We look for a crystal with a Debye temperature of 217.2 K, give or take 20.0 K, among 15 crystals of three elements. Each candidate is calculated in turn with PET-MAD-S 1.6 in UPET. For each candidate, the mean nearest-neighbour distance from earlier calculations is listed here.

| candidate | structure | mean nearest-neighbour distance (Å) |
|---|---|---|
| Zr5NbN6 | C2/m | 2.263 |
| Si3Ge3P8 | C2 | 2.283 |
| Y2Sc3N5 | Immm | 2.287 |
| Si4SnC5 | I-4 | 1.918 |
| Ga4AsP3 | P-43m | 2.377 |
| Ru2SiGe | P2_1 | 2.404 |
| NbWO4 | Cmmm | 1.987 |
| InAlN2 | P3m1 | 1.951 |
| GaAlSb2 | P3m1 | 2.666 |
| BeInN | P2_1/c | 1.883 |
| Cd2SnS3 | P2_1/m | 2.739 |
| MgCu4S5 | I-4 | 2.257 |
| Si4SnC5 | P3m1 | 1.902 |
| Ge6TeSe5 | C2/m | 2.646 |
| LaOs4Bi12 | Im-3 | 2.777 |

In crystals of three elements, as earlier results show, the Debye temperature mostly decreases as the mean nearest-neighbour distance becomes larger. This served as our guide in the search.

The first candidate is InAlN2, and its Debye temperature comes out as 553.6 K. The result is above the target. We therefore pick Ga4AsP3, whose mean nearest-neighbour distance is larger at 2.377 Å, and obtain 389.1 K. To bring the value down, we take Ge6TeSe5, which has a larger mean nearest-neighbour distance (2.646 Å). This gives 270.4 K. A straight-line estimate through the latest two results gives a mean nearest-neighbour distance of about 2.767 Å. Of the candidates not yet calculated, LaOs4Bi12 lies nearest, at 2.777 Å, and yields 204.6 K. Since this crystal meets the target, we stop here.